# In search of the right biaxial strain in the (001) plane: the net spin moment per atom of Fe3Ni (C2/m)

The aim here is to find the biaxial strain in the (001) plane at which Fe3Ni (C2/m) attains a net spin moment per atom of 1.97 μB, to within 0.01 μB. The answer comes from calculations with PBEsol, run in FLEUR. Calculations are available only at the following settings: -1.6, -0.8, 0, +0.8 and +1.6 %.

A first calculation at −1.6 % yields 1.78 μB. With the extreme setting of the first run giving too low a result, every remaining candidate lay on a single side of it. Of these, −0.8 % was tried next, and the calculation returned 1.82 μB. On a linear estimate from the last two runs, the target lies near +2.20 %. The nearest setting on offer is +1.6 %, with a result of 1.97 μB. With this result inside the tolerance, the search is complete after three runs.